Among 9 crystals of space group Pna2_1, I looked for one with a minimum direct gap of 2.646 eV (within 0.080 eV), calculating candidates one by one with PBE in the unnamed plane-wave code. Listed here is the volume per atom of each candidate, as obtained in earlier calculations.

| candidate | volume per atom (Å³) |
|---|---|
| MgGeP2 | 22.7 |
| MgGeSb2 | 32.4 |
| ZnGeN2 | 11.7 |
| GaInN2 | 13.7 |
| ZnSiN2 | 10.6 |
| LiInS2 | 23.4 |
| MgGeAs2 | 25.6 |
| LiInSe2 | 27.1 |
| MgGeN2 | 12.1 |

Earlier results for crystals of space group Pna2_1 show that those with a larger volume per atom mostly have a smaller minimum direct gap, and this is used to guide the choice of candidates.

1. The calculation for MgGeSb2, the first candidate, gives 0.244 eV.
2. Too low, so MgGeN2 was next, as its volume per atom of 12.1 Å³ is smaller. The result was 2.613 eV.

The result agrees with 2.646 eV, which identifies this crystal as the one sought.